### Pressure as a control parameter for the lattice parameter c of Y2TeSe2 (I-4m2)

This section determines the pressure at which the lattice parameter c of Y2TeSe2 (I-4m2) equals 17.462 Å to within 0.020 Å, using PBE calculations in CP2K 2026.2. Only the settings 0, 2, 4 and 6 GPa are accessible to the calculations.

The search begins at 6 GPa, where the value is 17.378 Å.
The current value is too low. It is known that pressure usually shortens the lattice parameters. The search therefore moves to 2 GPa, which yields 17.566 Å.
From a linear estimate based on the last two runs, the target lies at about 4.2 GPa. The next run is therefore made at 4 GPa, the nearest available setting, and gives 17.467 Å.
The result is within the tolerance, so the search is complete after three runs.